At which biaxial strain in the (0001) plane does the density of AgHF2 (R-3m) reach 4.369 g/cm³, within 0.005 g/cm³? This was determined by PBEsol calculations in VASP. Only the following settings can be computed: -1, 0, +1 and +2 %.

A first calculation at 0 % gives a value of 4.412 g/cm³. So far the value is too high. It is known that stretching a crystal usually lowers its density. The search therefore continues with +2 %, and the result is 4.360 g/cm³.

The next setting, +1 %, lies between 0 % and +2 %, whose results straddle the target. It gives 4.385 g/cm³. Neither +1 % nor +2 %, the two neighbouring settings whose results enclose 4.369 g/cm³, comes within the tolerance. The nearer result belongs to +2 % and amounts to 4.360 g/cm³. A linear estimate between the two points gives about +1.6 % for the target.